Screening crystals that contain aluminium for a target shear modulus

Which of these 9 crystals that contain aluminium has a shear modulus of 40 GPa, within 4 GPa? We calculate the shear modulus one candidate at a time, using PET-OMAD-S in UPET. Mean nearest-neighbour distance for each candidate, known from earlier calculations:

| candidate | structure | mean nearest-neighbour distance (Å) |
|---|---|---|
| Al4AsP3 | P3m1 | 2.3831 |
| Al3InAg4 | P-6m2 | 2.7964 |
| AlCl3 | R-3c | 2.3361 |
| NbAlC2 | P-6m2 | 2.1886 |
| Sc2AlInN4 | C2/m | 2.1555 |
| Al2Ga2SbAs3 | P-4m2 | 2.4913 |
| Al2Ga2SbAs3 | Fmm2 | 2.4813 |
| ScAlCuAgS4 | I-4 | 2.3172 |
| Al2GaN3 | I4/mmm | 2.0283 |

In earlier results for crystals that contain aluminium, mean nearest-neighbour distance and shear modulus mostly move in opposite directions. A larger mean nearest-neighbour distance points to a lower shear modulus. The next candidate is picked on that basis. We start with Al2Ga2SbAs3 (P-4m2). Result: 33 GPa. Too low. Next is a crystal with a smaller mean nearest-neighbour distance: Al2Ga2SbAs3 (Fmm2), at 2.4813 Å. It gives 35 GPa. The result is below target. We move to a smaller mean nearest-neighbour distance and pick Al4AsP3 (2.3831 Å). Result: 39 GPa. This is the crystal in question, and the search is done.